Calculations with PBE in CP2K, made for one candidate at a time, are to find which of 12 sheets that contain bismuth has an ionisation energy of 4.468 eV, within 0.060 eV.

The band gap of every candidate is known from previous calculations and is collected in the following table.

```
candidate      band gap (eV)
BiSb3Te4SeS            0.684
BiSb3Te2Se2S2          0.924
LaBiSeSO               0.925
BiClO                  2.537
Bi4Sb2Se9              0.583
BiTeCl                 1.744
MnBiSbTe4              0.575
Bi4Sb2Te9              0.664
BiSb3Se6               0.591
GeBiSbSe4              0.777
BiSb3Te4S2             0.766
LaBiSe2O               0.952
```

Among sheets that contain bismuth, a larger band gap has mostly gone together with a higher ionisation energy in earlier results, and the choice of candidates follows this trend.

The search starts with BiSb3Te4SeS, which gives 5.165 eV.

The value exceeds the target, so the search moves to a smaller band gap, taking MnBiSbTe4 (0.575 eV). Its result is 4.504 eV.

The result agrees with 4.468 eV within the tolerance, which identifies this crystal as the one sought.